## Search for the strain along [100] under uniaxial stress that gives GeSnO4 (Pmn2_1) a target minimum direct gap

Sought: the strain along [100] under uniaxial stress at which the minimum direct gap of GeSnO4 (Pmn2_1) reaches 0.67 eV, within 0.01 eV. This is answered by calculations with PW91 in GPAW. Relaxation of the structures was done earlier, with PBEsol, a different method. Calculations are possible at -2, -1, 0, +1 and +2 % and at no other setting.

The search begins at -2 %, which gives 0.94 eV.

The result from the first run, made at one end of the settings, is too high. The search is thus confined to one side, and 0 % follows. The value obtained is 0.80 eV.

A straight line through the last two runs reaches the target at about +1.9 %. The nearest available setting, +2 %, gives 0.67 eV.

With this, the target of 0.67 eV is matched within the tolerance. The search ends here.